# Isotropic strain as a control parameter for the shortest interatomic distance of AgCl (rock salt)

This section describes a search for the isotropic strain that brings the shortest interatomic distance of AgCl (rock salt) to 2.725 Å, with a tolerance of 0.005 Å. All runs use PBEsol in the unnamed code. No setting other than -3, -2, -1.5, -1, -0.5, 0, +0.5, +1, +1.5 and +2 % can be used in a run.

At -3 %, a value of 2.642 Å is obtained in the first run.

The value obtained so far is too low. Since stretching the lattice lengthens the bonds, the next run is made with 0 %, which gives 2.724 Å.

The target is thereby met within the tolerance, so no further runs are made.